The aim is to find the biaxial strain in the (001) plane at which the band gap of Al5AsP4 (I-4) comes to 1.97 eV, within 0.01 eV, using HSE06@PBE calculations in GPAW. PBEsol was used beforehand to relax the crystal structures. Calculations can be carried out only at the following settings: -3, -2, -1 and 0 %.

A first run at 0 % yields 2.24 eV.

With the first run at the end of the available range and its result too high, all remaining candidates lie on one side. -1 % is tried next and gives 2.16 eV.

The last two runs, joined by a straight line, put the target near -3.4 %. -3 % is the closest available setting and gives 1.97 eV.

The search is complete, since this value is within the tolerance.

Listed in the following table are all runs, in the order they were made.

```
strain (%)  band gap (eV)
0                    2.24
-1                   2.16
-3                   1.97
```